Screening crystals that contain sulfur for a specified volume per atom

Task: search 10 crystals that contain sulfur for a volume per atom of 20.0 Å³ within 0.4 Å³, running r2SCAN+D3(BJ) in the unnamed code for one candidate at a time.

Known beforehand is the mean atomic mass of every candidate:

<table>
<tr><th>candidate</th><th>mean atomic mass (u)</th></tr>
<tr><td>Mg2AlAgS4 (I-42m)</td><td>39</td></tr>
<tr><td>Mg2SeS (P-4m2)</td><td>40</td></tr>
<tr><td>LiCuS (P6_3/mmc)</td><td>34</td></tr>
<tr><td>Hf3Se5S (Cm)</td><td>107</td></tr>
<tr><td>TiSn3SeS7 (Cm)</td><td>59</td></tr>
<tr><td>SrZnSO (Cmcm)</td><td>50</td></tr>
<tr><td>Bi3SbSe4S2 (Pm)</td><td>113</td></tr>
<tr><td>Al2Tl2Se3S (P3m1)</td><td>91</td></tr>
<tr><td>V3GeS8 (Immm)</td><td>40</td></tr>
<tr><td>MoSeS (Pnma)</td><td>69</td></tr>
</table>

For crystals that contain sulfur, earlier results show that those with a higher mean atomic mass mostly have a larger volume per atom, so the choice follows mean atomic mass. The search begins with Mg2SeS, giving 24.0 Å³. Too high, so the next pick has a lower mean atomic mass: LiCuS, 34 u, giving 14.2 Å³. A linear estimate places the target at about 38 u in mean atomic mass. Of the remaining crystals, Mg2AlAgS4 (39 u) is nearest. Result: 21.6 Å³. Solution. To reach 20.0 Å³, the wanted crystal would need a mean atomic mass between 34 u and 39 u, as follows from the results and the search rule. No untried candidate falls in this interval, and the search closes here. The closest value obtained was 21.6 Å³, for Mg2AlAgS4.